## Selection from crystals of three elements on the basis of density

A crystal with a density of 8.9 g/cm³, within 0.3 g/cm³, was searched for among 10 crystals of three elements. To this end, the density was computed with GPAW 26.7.0, using PBEsol, for one candidate at a time. The table below summarizes the mean atomic mass of the candidates, which was known prior to the search.

| candidate | structure | mean atomic mass (u) |
|---|---|---|
| GaSn2Pb2 | P2/c | 144.31 |
| Cd2Pb3Se5 | C2/m | 124.13 |
| AgAu4Sn | P-6m2 | 169.08 |
| AlNi2Ru | Heusler | 61.36 |
| Na4PbO3 | Cc | 43.39 |
| Ti2SiGe3 | C222 | 56.95 |
| CoPdB | Fmmm | 58.72 |
| CuAsF4 | Cmmm | 35.74 |
| Fe2AsBr | P-6m2 | 66.63 |
| CdAu2Sn | F-43m | 156.26 |

For crystals of three elements, earlier results indicate that the density is mostly higher when the mean atomic mass is higher. This relation was applied in selecting the candidates.

For CdAu2Sn, the first candidate, the density was calculated as 13.0 g/cm³. As the value was too high, Fe2AsBr was taken next because of its lower mean atomic mass of 66.63 u. A value of 6.7 g/cm³ was obtained. The value being below the target, the next candidate was Cd2Pb3Se5, which has a higher mean atomic mass (124.13 u). It gave 8.0 g/cm³. This result is too low, so a crystal with a higher mean atomic mass was chosen next: GaSn2Pb2, whose mean atomic mass is 144.31 u. It gave 8.9 g/cm³. Agreement within the tolerance was thereby obtained, and the search among the crystals was ended after four runs.